This entry follows a search among 10 films with (11-20) faces for an electron affinity of 4.3 eV, to within 0.1 eV. Each candidate was calculated in turn with r2SCAN in GPAW 26.7.0.

Below, each candidate is listed with its band gap as found in earlier calculations.

```
candidate,crystal structure,film,band gap (eV)
AlGaBAs3(11-20),P3m1,5.8 Å,0.5
ZnHgSe2(11-20),P3m1,4.1 Å,2.3
Sn3TeSe2(11-20),P-3m1,8.7 Å,0.9
Al2PN(11-20),P3m1,3.5 Å,3.1
MgHgSe2(11-20),R3m,6.4 Å,1.8
GaAlAs2(11-20),R3m,6.0 Å,0.6
Na2PdC2(11-20),P-3m1,6.7 Å,0.7
AlAs(11-20),wurtzite,10.0 Å,2.0
AlGaInAs3(11-20),P3m1,4.1 Å,2.1
Pb2TeS(11-20),R-3m,8.9 Å,1.4
```

Earlier results for films with (11-20) faces show that those with a larger band gap mostly have a smaller electron affinity. This guides the choice of the next candidate.

1. A first calculation for Pb2TeS(11-20) yields an electron affinity of 3.4 eV.
2. That is too low, so a crystal with a smaller band gap comes next: AlGaBAs3(11-20), with a band gap of 0.5 eV. It gives 4.2 eV.

That matches the target of 4.3 eV, and the search ends with this crystal.